# Thickness of a film with (101) faces and the ionisation energy of BaSrH4 (P4/mmm)

Calculations with HSEsol in VASP are used to determine the thickness of a film with (101) faces at which BaSrH4 (P4/mmm) has an ionisation energy of 5.0 eV, within 0.1 eV. The calculations start from structures previously relaxed with PBE. Calculations are available only at 3.5, 7.1, 10.6 and 14.1 Å, so the question can be answered only for these settings.

At 10.6 Å, the initial calculation yields 4.7 eV.

With the result below the target and no direction yet known, a second run at 14.1 Å is needed. It gives 4.6 eV.

Because the last change led away from the target, the next setting, 7.1 Å, lies on the other side. It gives 4.8 eV.

Further along in the same direction, at 3.5 Å, the calculation gives 5.0 eV, as the previous step was too short.

Since the target of 5.0 eV is met within the tolerance, the search stops here.

The following table collects every run described in this article, arranged in the sequence in which it was performed.

```
thickness (Å)  ionisation energy (eV)
10.6                              4.7
14.1                              4.6
7.1                               4.8
3.5                               5.0
```